Selecting one of the crystals that contain indium by maximum zone-centre phonon frequency without LO shift

Among 12 crystals that contain indium, I searched for one with a maximum zone-centre phonon frequency without LO shift within 4.0 cm⁻¹ of 323.0 cm⁻¹, calculating the candidates one at a time with GFN1-xTB in tblite 0.8.0. The known mean atomic mass of the candidates is as follows.

| candidate | mean atomic mass (u) |
|---|---|
| Ga2InBAs4 (Pm) | 70.60 |
| In7As2P3N2 (Cm) | 76.75 |
| In4As3P (Amm2) | 89.38 |
| AlIn5P6 (P3m1) | 65.58 |
| In4As2PN (I-4) | 81.76 |
| In3AsP2 (P-4m2) | 80.22 |
| InAs (wurtzite) | 94.87 |
| In5As2P3 (C2) | 81.69 |
| GaIn5SbP5 (Pmm2) | 76.70 |
| Ga5InP6 (Cm) | 54.11 |
| Al5In2P7 (I-4m2) | 41.53 |
| Al5InAs4P2 (Pmm2) | 50.95 |

I relied on a trend seen in earlier results for crystals that contain indium: where the mean atomic mass is higher, the maximum zone-centre phonon frequency without LO shift mostly falls.

A first run for In3AsP2 gives 349.3 cm⁻¹. Since the result is too high, the next candidate has a higher mean atomic mass. I chose In4As2PN (81.76 u), which gives 396.1 cm⁻¹. Against the rule of thumb, In4As2PN took the result further from the target. The mean atomic mass alone does not decide the outcome, and the search goes on. Since the result is too high, the next candidate has a higher mean atomic mass. I chose InAs (94.87 u), which gives 232.4 cm⁻¹. A straight line through the last two results puts the target at a mean atomic mass of about 87.61 u. Of the remaining candidates, In4As3P comes closest (89.38 u), and it gives 320.9 cm⁻¹. I therefore take this crystal as the answer to the search, after four runs in total.